Using strain along [100] under uniaxial stress to steer Pb4TeSeS2 (C2/m) toward a chosen volume per atom

We look for the strain along [100] under uniaxial stress that brings the volume per atom of Pb4TeSeS2 (C2/m) to 28.457 Å³, within 0.020 Å³, calculating each setting with PBEsol in VASP. We can only run the calculations at 0, +1.2, +2.4 and +3.6 %.

The search opens with a run at 0 %, which gives 28.154 Å³.

The value so far is too low. Since stretching a crystal usually gives it more volume, we move to +2.4 %, which gives 28.361 Å³.

Following a straight line through the two latest results, the target should lie near +3.5 %. The run at +3.6 %, the nearest setting, gives 28.462 Å³.

The result matches the target within the tolerance, so we stop here.